### Finding the pressure at which Cs2CuSbF6 (P4/mmm) reaches a target density

Calculations with PBE+D3(BJ) in GPAW 26.7.0 are used to find the pressure at which the density of Cs2CuSbF6 (P4/mmm) equals 5.13 g/cm³ to within 0.06 g/cm³. Within this work, runs are possible at 0, 2.5, 5 and 10 GPa and at no other settings.

The first run, at 0 GPa, gives 4.68 g/cm³. It is known that pressure raises the density. With the present value too low, the next run therefore uses 5 GPa, which yields 5.44 g/cm³. Drawing a straight line through the last two results puts the target at about 3.0 GPa, so the next run is at 2.5 GPa, the nearest setting available. It gives 5.14 g/cm³. Here the tolerance is met, and the search stops after three runs in total.

For reference, every run discussed in this section is collected in the following table in chronological order.

| pressure (GPa) | density (g/cm³) |
|---|---|
| 0 | 4.68 |
| 5 | 5.44 |
| 2.5 | 5.14 |